The question addressed is which biaxial strain in the (001) plane gives NiPtGe2 (P2_1/m) a volume per atom of 14.88 Å³ to within 0.02 Å³. The answer comes from a series of PBEsol calculations in VASP. Calculations are limited to a fixed set of settings, namely -1.5, -0.75, 0, +0.75 and +1.5 %.

At 0 %, the starting point, the result is 14.69 Å³. It is known that stretching a crystal usually gives it more volume. With the value so far too low, the workflow continues on the side this indicates and calculates +1.5 %, which yields 14.88 Å³. This meets the target within the allowed tolerance, and the search ends with two runs in total.